# The minimum direct gap of Ca2GeO4 (I4/mmm) as a function of biaxial strain in the (001) plane

This exercise finds the biaxial strain in the (001) plane giving Ca2GeO4 (I4/mmm) a minimum direct gap of 3.50 eV, within 0.01 eV. All runs are PBEsol calculations in SIESTA 5.4.2. Structure relaxation was done separately, with HSE06, before these runs. The calculations can be set up for the following settings and no others: -1.5, -0.75, 0, +0.75 and +1.5 %.

The search begins at −0.75 %, with a result of 3.69 eV. Since the value is too high and the direction is unknown, we try +0.75 %. This gives 3.56 eV. The last two runs define a line that meets the target near +1.44 %. Running at +1.5 %, the nearest setting, gives 3.50 eV. This meets the target of 3.50 eV within the tolerance, and the search stops.